## The density of crystals of space group Pm-3m that contain boron and the search for a target value

Which of 9 crystals of space group Pm-3m that contain boron has a density of 3.7 g/cm³, within 0.3 g/cm³? We calculated the density with LDA in VASP 6.6.1, one candidate at a time.

For each candidate, the table gives the known mean atomic mass.

| candidate | mean atomic mass (u) |
|---|---|
| LaPd3B | 93.8 |
| LuPd3B | 101.0 |
| AlFe3B | 41.1 |
| CaB6 | 15.0 |
| YbB6 | 34.0 |
| LaB6 | 29.1 |
| B | 10.8 |
| YB6 | 22.0 |
| SrB6 | 21.8 |

Earlier results for crystals of space group Pm-3m that contain boron show that those with a higher mean atomic mass mostly have a higher density. We used this to guide the choice.

We began with AlFe3B, which gives 6.6 g/cm³.

The result exceeds the target. CaB6, with its lower mean atomic mass of 15.0 u, gives 2.5 g/cm³.

A linear estimate places the target near a mean atomic mass of 22.6 u. The closest remaining candidate is YB6, with 22.0 u, which gives 3.9 g/cm³.

The result is within the tolerance, so the search ends with this crystal after three runs.